At which strain along [001] under uniaxial stress does the uniaxial stress of Fe3CoB4 (Pm) reach 4.8 GPa, within 0.5 GPa? We answer this with PET-OMat-S calculations in UPET. The available runs cover -2, -1, +1 and +2 % and no other settings.

The search begins at -2 %, with a result of -5.6 GPa.

Because more stretching needs more tensile stress, a result that is too low points to +1 % as the next setting. That run gives 2.4 GPa.

From a linear estimate on the last two points, the target lies at about +1.9 %. The run at the nearest setting, +2 %, gives 4.8 GPa.

The result matches the target of 4.8 GPa within the tolerance, and the search stops after three runs.